Selection from crystals that contain gallium by density

Among 13 crystals that contain gallium, a density of 5.087 g/cm³ (tolerance 0.100 g/cm³) is sought. Each candidate is calculated in turn with PBE using VASP. The table below lists the mean atomic mass already known for each candidate.

| candidate | mean atomic mass (u) |
|---|---|
| AlGa3N2 (P3m1) | 44 |
| Ga3B2As (P6/mmm) | 51 |
| Ga4As3N (I-42m) | 65 |
| Ga3In2As3 (P-4m2) | 83 |
| GaS5 (Cmmm) | 38 |
| GaP2 (rutile) | 44 |
| Ga3C (ReO3 type) | 55 |
| Nb4Ga (Pm-3m) | 88 |
| AlGa2P3 (I-4m2) | 43 |
| Ti2Ga3 (P6/mmm) | 61 |
| GaBiO4 (P4/mmm) | 57 |
| Ga3O (Cu3Au type) | 56 |
| GaP3 (P4/mmm) | 41 |

Earlier results for crystals that contain gallium show that those with a higher mean atomic mass mostly have a higher density. This guides the choice.

1. The first candidate is GaS5, with a calculated density of 2.761 g/cm³.
2. Too low. The next choice is Ti2Ga3, whose mean atomic mass is higher at 61 u. It yields 3.939 g/cm³.
3. The straight line through the last two results reaches the target at a mean atomic mass of about 83 u, and Ga3In2As3 (83 u) is closest among those left. It gives 5.049 g/cm³.

This crystal meets the criterion, so no further candidates are checked.